Finding the uniaxial strain along z that gives CsPbBr3 (cubic perovskite) the band gap we want

The question here is simple: which uniaxial strain along z gives CsPbBr3 (cubic perovskite) a band gap of 1.63 eV, to within 0.01 eV? We answer it step by step with PBE calculations in the unnamed code. Only the following settings are available for the runs: -3, -2.4, -1.8, -1.2, -0.6 and 0 %.

At −3 %, the first run comes out at 1.59 eV.

Because the first run was already at an extreme setting and came out too low, only settings in the other direction remain. We therefore move to −2.4 %, which gives 1.64 eV.

This is within the tolerance, so the search ends here.

An interpolation between the runs suggests that exactly 1.63 eV lies at about −2.520 %.